We sought, among 10 crystals of space group Pm-3m, a crystal with a longitudinal speed of sound of 9.44 km/s to within 0.10 km/s. Candidates were calculated one after another with PBEsol using VASP 6.6.1. For all candidates, the mean atomic mass is known in advance, as listed below.

```
candidate  mean atomic mass (u)
K4Br3Cl                    53.9
Ca3MgSe4                   57.6
Ag4I3Br                   111.5
CsNa3I4                    88.7
Ba3PbTe4                  141.2
ZrTi3N4                    36.4
K8Se3S                     48.5
BaSr3Te4                  113.8
CsRb3Br4                   88.6
GaCd3N                     84.2
```

The choice of candidates was guided by earlier results for crystals of space group Pm-3m, in which a higher mean atomic mass mostly goes with a lower longitudinal speed of sound. The calculation for K8Se3S, taken first, gives 3.66 km/s. To raise the result, we selected a crystal with a lower mean atomic mass: ZrTi3N4, at 36.4 u. Its calculation yields 9.40 km/s. This crystal thus satisfies the target of 9.44 km/s within the tolerance and is the one sought.